Searching crystals that contain gallium for a chosen volume per atom

The task is to find which of 13 crystals that contain gallium has a volume per atom of 31.85 Å³, within 0.70 Å³. We shall calculate the volume per atom with PBE in VASP, taking one candidate after another.

Before we start, here is the mean atomic mass of each candidate, which is known in advance.

```
candidate           mean atomic mass (u)
AlGaIn2O6 (P-6m2)                  42.23
GaInTeSe (Ima2)                    97.78
V2MnGa2Ni3 (Pn-3m)                 59.04
Dy2Ga9FeCo2 (Cmcm)                 80.44
LiGaO2 (P4_12_12)                  27.17
Er4Ga12Fe (Im-3m)                  91.86
Hf3V2Ga6 (Pmmn)                    95.97
Ga6Sb3AsP2 (P31m)                  76.71
Sc2GaBBi4 (P3m1)                  125.80
GaFe2NiN (P4/mmm)                  50.82
GaIn3As3P (Amm2)                   83.74
GaAlN2 (Pmc2_1)                    31.18
Al2GaN3 (P-3m1)                    27.62
```

Earlier results for crystals that contain gallium show that those with a higher mean atomic mass mostly have a larger volume per atom. We use this to guide our choice. Our first calculation is for Hf3V2Ga6, and it gives 16.87 Å³. That is too low, so we pick a crystal with a higher mean atomic mass: Sc2GaBBi4, whose mean atomic mass is 125.80 u. It gives 32.06 Å³. This lies within the tolerance, so we have found our crystal after two runs.